**Which pressure brings W5Mo3 (P2) to the target density?**

The aim is to find the pressure at which W5Mo3 (P2) reaches a density of 16.17 g/cm³, to within 0.04 g/cm³. We use r2SCAN calculations, run in VASP. Calculations are only available at the following settings: 0, 4, 8, 12 and 16 GPa.

At 0 GPa, the first run gives 15.78 g/cm³. So far the result is too low. We know that pressure raises the density, and that points the search toward 8 GPa. The run with 8 GPa gave 16.18 g/cm³. That falls within the tolerance, which finishes the search after two runs. An interpolation between the runs suggests that exactly 16.17 g/cm³ corresponds to about 7.80 GPa.